Which of 13 crystals of space group I4mm has a longitudinal speed of sound of 6.227 km/s, within 0.100 km/s? The longitudinal speed of sound is calculated with PET-OMat-S in UPET, one candidate at a time. The mean atomic mass of each candidate is already known and is listed below.

```json
[
  {"candidate": "AlCoCu", "mean atomic mass (u)": 49.8},
  {"candidate": "ZrTi2CN2", "mean atomic mass (u)": 37.8},
  {"candidate": "WSiGe", "mean atomic mass (u)": 94.9},
  {"candidate": "SrPtSi3", "mean atomic mass (u)": 73.4},
  {"candidate": "GaFeMo", "mean atomic mass (u)": 73.8},
  {"candidate": "Pt3W4", "mean atomic mass (u)": 188.7},
  {"candidate": "Ta3NbGe4Bi2Sb2", "mean atomic mass (u)": 132.3},
  {"candidate": "VW2Si3Ge3", "mean atomic mass (u)": 80.1},
  {"candidate": "HfW2Si3Ge3", "mean atomic mass (u)": 94.3},
  {"candidate": "CaZn3Ga", "mean atomic mass (u)": 61.2},
  {"candidate": "VAlMo", "mean atomic mass (u)": 58.0},
  {"candidate": "YSc2In2N5", "mean atomic mass (u)": 47.8},
  {"candidate": "TaNb3Ge4Bi2Sb2", "mean atomic mass (u)": 117.6}
]
```

The choice is guided by earlier results for crystals of space group I4mm: those with a higher mean atomic mass mostly have a lower longitudinal speed of sound.

First, WSiGe is calculated, giving 5.878 km/s.

Too low. Next comes VW2Si3Ge3, whose mean atomic mass is lower at 80.1 u, and it gives 6.167 km/s.

This is within the tolerance of the target, so this crystal is the one sought.